Out of 13 crystals that contain chlorine, I looked for one with a band gap of 4.5 eV, within 0.1 eV. Each candidate was calculated in turn using GLLB-SC in GPAW 26.7.0. The crystal structures had already been relaxed with PBE+D3(BJ) before these calculations were done. Below is a table of the candidates with their mean atomic mass, which is already known.

```json
[
  {"candidate": "SiGeAs2Cl2", "structure": "C2", "mean atomic mass (u)": 54},
  {"candidate": "ZrHfCl4F4", "structure": "P2", "mean atomic mass (u)": 49},
  {"candidate": "Cd2HgCl6", "structure": "C2/m", "mean atomic mass (u)": 71},
  {"candidate": "ZrHfI4Cl4", "structure": "P2", "mean atomic mass (u)": 92},
  {"candidate": "ZrTiCl8", "structure": "P2", "mean atomic mass (u)": 42},
  {"candidate": "ZrBr2Cl2", "structure": "P-1", "mean atomic mass (u)": 64},
  {"candidate": "Cd2BrCl3", "structure": "P3m1", "mean atomic mass (u)": 69},
  {"candidate": "MgCdCl4", "structure": "P2/c", "mean atomic mass (u)": 46},
  {"candidate": "Bi2SeSCl2", "structure": "Pmc2_1", "mean atomic mass (u)": 100},
  {"candidate": "MgCdBr2Cl2", "structure": "Cm", "mean atomic mass (u)": 61},
  {"candidate": "MgZnCl4", "structure": "P2/m", "mean atomic mass (u)": 39},
  {"candidate": "AuCl", "structure": "P4_2/ncm", "mean atomic mass (u)": 116},
  {"candidate": "HfNCl", "structure": "Pmmn", "mean atomic mass (u)": 76}
]
```

The choice of candidates was guided by earlier results for crystals that contain chlorine, in which a higher mean atomic mass is mostly accompanied by a smaller band gap.

1. For the first candidate, HfNCl, the band gap is 3.8 eV.
2. As this is too low, a crystal with a lower mean atomic mass was needed, and Cd2BrCl3, at 69 u, gives 5.0 eV.
3. The last two results give a linear estimate of about 72 u for the mean atomic mass. Among those left, Cd2HgCl6 comes nearest at 71 u, and its result is 4.5 eV.

This is within the tolerance, so this crystal is the one that was being looked for.